We look for the biaxial strain in the (001) plane that brings the volume per atom of Pd (fcc) to 14.644 Å³, allowing a deviation of 0.007 Å³. The runs are PBEsol calculations carried out in the unnamed plane-wave code. Calculations are available only at 0, +0.75, +1.5 and +2.25 %, so the answer has to be chosen from among these settings.

The first run, at +2.25 %, gives 14.678 Å³. The result up to now is too high. It is known that stretching a crystal usually gives it more volume, so the setting should be changed in that sense, and we therefore try +1.5 %, obtaining 14.641 Å³. That is close enough to the target, and the search is complete after two runs. By interpolation between the runs, the exact target of 14.644 Å³ corresponds to about +1.561 %.